The aim is to find the biaxial strain in the (001) plane at which ZnSn3O4 (Pmm2) has a density of 5.675 g/cm³, to within 0.020 g/cm³. Calculations were carried out with PBE+D3(BJ) in VASP 6.6.1. The setting may take the values 0, +1, +2 and +3 % and no others.

Starting at +3 %, the calculation returns 5.579 g/cm³.

So far the value is too low. It is known that stretching a crystal usually lowers its density. The search therefore continues with +1 %, and the result is 5.716 g/cm³.

The last two runs, joined by a straight line, point to approximately +1.6 %. At +2 %, the closest available setting, the value is 5.641 g/cm³.

The target of 5.675 g/cm³ lies between the results for +1 % and +2 %, which are neighbouring settings, but neither result falls within the tolerance. The closer of the two is +2 %, with 5.641 g/cm³. Linear interpolation between the two results places the target at about +1.5 %.

The table below lists each run described above, in the sequence in which it was performed.

```
strain (%)  density (g/cm³)
3                     5.579
1                     5.716
2                     5.641
```